# Finding the biaxial strain in the (0001) plane at which Zn5TeSe2S2 (R3m) has the wanted mean nearest-neighbour distance

Using PET-OMat-S in UPET, we search for the biaxial strain in the (0001) plane that brings the mean nearest-neighbour distance of Zn5TeSe2S2 (R3m) to 2.443 Å, accepting any result within 0.001 Å. We can run the calculation at -0.8, 0, +0.8 and +1.6 %, but not at settings between these values.

The search begins at 0 %, with a result of 2.436 Å. Our current value was too low. Physics helps here: stretching a crystal usually moves its atoms apart. That fixes the side of the next setting, +0.8 %, and the run there gave 2.441 Å. Since the last step did not go far enough, the next setting is +1.6 %, further in the same direction, with a result of 2.443 Å. That meets the target of 2.443 Å within the tolerance, which ends the search after three runs.